The question was at which uniaxial strain along x the pressure of ZnSiP2 (chalcopyrite) reached 2.7 GPa, within 0.1 GPa. We answered it with PBE calculations in the unnamed plane-wave code. The available settings were -3, -2.25, -1.5 and -0.75 %. No others could be used.

The search began at -2.25 %, which gave 2.0 GPa. The current value was too low. The next step followed from the fact that stretching a crystal lowers the pressure in it. We chose -3 %. It gave 2.7 GPa. This lay within the tolerance of the target, so we stopped.